At which biaxial strain in its plane does the electron affinity of ZrPtSn2Se8 (single layer) come to 5.51 eV, within 0.01 eV? We answer this with PBEsol runs in GPAW. The setup allows runs at 0, +0.75, +1.5 and +2.25 % and at no other settings.

We begin with 0 %, which yields 5.46 eV. The first run uses a setting at the edge of the range and falls short. With settings left on one side only, the search moves to +1.5 %, which yields 5.56 eV. From the last two runs a straight line gives roughly +0.75 %. We take +0.75 % as the nearest setting. Result: 5.51 eV. Done after three runs: +0.75 % yields 5.51 eV, close enough to 5.51 eV.

The following table collects the runs above in chronological order.

| strain (%) | electron affinity (eV) |
|---|---|
| 0 | 5.46 |
| 1.5 | 5.56 |
| 0.75 | 5.51 |